## Identifying, among crystals of space group P6_3/mmc that contain oxygen, a crystal with a specified Young's modulus

Among 12 crystals of space group P6_3/mmc that contain oxygen, a crystal is sought with a Young's modulus of 96.4 GPa, within a tolerance of 5.0 GPa. The Young's modulus of each candidate is calculated in turn with MACE-MPA-0, using MACE 0.3.16. Earlier calculations provide the volume per atom for every candidate, as given in the following table.

```
candidate	volume per atom (Å³)
AlCuO2	10.32
CsAsO2	17.30
InCuO2	14.40
Zn4AlInO7	12.02
Zn2AlInO5	11.87
SrO	21.06
GaCuO2	11.48
LiTaO2	9.86
GaInO3	12.01
MgAgBO3	10.91
In2Cd2O5	15.34
In2Cu2O5	13.16
```

For crystals of space group P6_3/mmc that contain oxygen, earlier results suggest that a larger volume per atom usually accompanies a lower Young's modulus, and the candidates are chosen with this in mind.

GaInO3 is calculated first and gives 184.2 GPa.

Since the value exceeds the target, the next candidate should have a larger volume per atom. The choice falls on CsAsO2 (17.30 Å³), which gives 93.4 GPa.

The result matches the target of 96.4 GPa, so this crystal is the one sought.